Using VASP with PBEsol, the search determines the share of Al replaced by Cu at which the Debye temperature of Al (fcc) equals 409 K, within a tolerance of 7 K. Calculations are limited to a fixed set of settings, namely 0, 25, 75 and 100 %.

The search begins at 100 %, where the calculation gives 373 K. With the starting setting at the edge of what is available and its result below the target, the search can only proceed in one direction. It moves to 75 %, where the calculation returns 389 K. A straight line through the last two runs reaches the target at about 44 %. The nearest available setting is 25 %, which gives 425 K. The search ends without a setting that satisfies the tolerance. Its best result comes from 25 %, at 425 K. Since the target of 409 K falls between the values for the adjacent settings 25 % and 75 %, a linear estimate between them puts the matching setting near 47 %.

Taken together, the runs described in this section are summarised below in the order in which they were made.

```json
[
  {"share replaced (%)": 100, "elastic Debye temperature (K)": 373},
  {"share replaced (%)": 75, "elastic Debye temperature (K)": 389},
  {"share replaced (%)": 25, "elastic Debye temperature (K)": 425}
]
```